The question is which of 10 crystals of space group P312 that contain oxygen has an elastic constant C13 of 100.0 GPa, to within 2.0 GPa. To answer it, we calculate the elastic constant C13 candidate by candidate, using MACE-MPA-0 in MACE. Before we start, it helps to look at the volume per atom of each candidate. These values come from earlier calculations:

```
candidate  volume per atom (Å³)
CaHfMoO6                  13.83
CaBiAsO6                  13.62
PbSbAsO6                  14.27
LaTiSO6                   12.21
PbSbPO6                   13.37
BaBiAsO6                  16.22
LuTiSeO6                  12.01
InAg5BiO6                 15.44
InAg5SbO6                 14.67
ScTiSO6                   10.26
```

Here is a helpful pattern from earlier results: among crystals of space group P312 that contain oxygen, the elastic constant C13 mostly falls as the volume per atom rises. So we let the volume per atom guide our choice.

1. We start with PbSbPO6. Its elastic constant C13 comes out as 47.6 GPa.
2. That is too low, so next we try a crystal with a smaller volume per atom: ScTiSO6, whose volume per atom is 10.26 Å³. It gives 99.0 GPa.

This is the one we were after, with the target of 100.0 GPa met, and the search ends after two runs.